The strain along the line at right angles to a shortest lattice vector under uniaxial stress at which the electron affinity of GaTe (single layer) reaches 4.067 eV, within 0.020 eV, was sought by calculations at the PW91 level with Quantum ESPRESSO. The geometries used were obtained from a preceding relaxation with PBE. The accessible settings are restricted to 0, +1.5, +3 and +6 %, and no runs are possible at any other value.

A first calculation was made at 0 %, yielding 3.950 eV. A value below the target was obtained in the first run, which used a setting at one end of the range. The search is therefore continued on the one remaining side, with +1.5 %. The result is 4.013 eV. The last two results, joined by a straight line, place the target at about +2.8 %. At +3 %, the nearest setting available, 4.075 eV was obtained. The tolerance is met, and the search is concluded with three runs in total.